The task here is to find the biaxial strain in the (0001) plane at which WSe2 (P6_3/mmc) has a mean nearest-neighbour distance of 2.5666 Å, allowing 0.0010 Å either way. The calculations use rev-vdW-DF2 in CP2K. I can only run the calculation at the following settings: -2, -1, 0, +1 and +2 %.

I begin at −1 %, which gives 2.5465 Å. My result is too low at this point. Since stretching a crystal usually moves its atoms apart, the next setting should be 0 %. It gives 2.5527 Å. From the last two runs, a straight line suggests about +2.2 %. I take +2 %, the nearest available setting, which gives 2.5663 Å. That meets the target: at +2 % the value is 2.5663 Å.